At which pressure does the volume per atom of AsI3 (R-3) reach 33.367 Å³, within 0.300 Å³? SevenNet-0+D3(BJ) calculations in SevenNet are used to find out. Calculations are available only at 0, 1, 2 and 4 GPa.

The first run, at 0 GPa, gives 37.727 Å³. The current value is too high. It is known that pressure lowers the volume per atom. Accordingly, 1 GPa comes next and yields 35.240 Å³. The last two runs, joined by a straight line, point to about 1.8 GPa. At 2 GPa, the nearest setting available, the result is 33.550 Å³. With the result this close to 33.367 Å³, within the tolerance, no further runs are needed. The search took three runs.